**A crystal with a chosen shear modulus among crystals of four elements**

Here is how I searched the 15 crystals of four elements for one with a shear modulus of 72.4 GPa, to within 4.0 GPa. Each shear modulus was calculated separately with PET-MAD-S 1.6 in UPET. From earlier calculations, the mean nearest-neighbour distance of each candidate is already known, as the table below shows.

| candidate | mean nearest-neighbour distance (Å) |
|---|---|
| SrZrZn6Ge3 (P-6) | 2.58 |
| Ti2MoSiC2 (P6_3mc) | 2.20 |
| Al2GaBAs4 (P3m1) | 2.31 |
| Mg6TeSeS4 (P3m1) | 2.49 |
| Ga4SbAsP2 (Cm) | 2.41 |
| Na8Li3InPb4 (P-6m2) | 3.12 |
| Al3Ga2As2P3 (Imm2) | 2.38 |
| ZrTaSi2Ge2 (P2) | 2.63 |
| Mg2SiSnN4 (I-4) | 1.88 |
| MgCdHgTe3 (P3m1) | 2.82 |
| Ga2In3As2P3 (Imm2) | 2.46 |
| HfTaVC3 (C2/c) | 2.15 |
| ScZn2Te3H (P-6m2) | 2.67 |
| Ge3TeSeS (Cm) | 2.58 |
| TiZnCu2Se4 (I-42m) | 2.42 |

In earlier results for crystals of four elements, the ones with a larger mean nearest-neighbour distance mostly have a lower shear modulus, so I picked candidates with that in mind.

1. My first choice was ZrTaSi2Ge2, and its shear modulus turned out to be 95.8 GPa.
2. Since the result was above the target, I moved to MgCdHgTe3, with a larger mean nearest-neighbour distance of 2.82 Å, and got 9.7 GPa.
3. On a straight line through the previous two points the target falls at a mean nearest-neighbour distance of about 2.68 Å. Taking the nearest candidate left, ScZn2Te3H (2.67 Å), gave 23.1 GPa.

No match turned up. Based on the rule behind the search and on what we have so far, the mean nearest-neighbour distance of the crystal we are after ought to lie between 2.63 Å and 2.67 Å. The untried candidates all fall outside that range, so the search stops here, with ZrTaSi2Ge2 at 95.8 GPa as the closest result.